We look among 8 crystals that contain gallium for one with a band gap of 2.31 eV, within 0.10 eV. Each candidate is calculated separately with HSE06 in the unnamed plane-wave code. Earlier calculations give the formation energy of each candidate, as listed in the table below.

| candidate | structure | formation energy (eV/atom) |
|---|---|---|
| AlGa3As3N | P3m1 | -0.25 |
| LiGa3As2Se2 | P-4m2 | -0.74 |
| LiGaSeS | I2_12_12_1 | -1.10 |
| Al2GaSbAs2 | P3m1 | -0.43 |
| Ga3InBSb5 | R3m | 0.01 |
| GaNi5P | P4/mmm | -0.48 |
| AlGaCu2SeS3 | P1 | -0.82 |
| Ga2In2Sb3As | Pmm2 | -0.24 |

Previous results for crystals that contain gallium indicate that the band gap is mostly smaller when the formation energy is higher. That helps us choose among the candidates.

The first candidate is Ga2In2Sb3As, and its band gap comes out as 0.20 eV. As the value falls short of the target, the next candidate is chosen with a lower formation energy. This is AlGaCu2SeS3 (-0.82 eV/atom), which yields 2.38 eV. This crystal matches the target of 2.31 eV, and the search ends after two runs.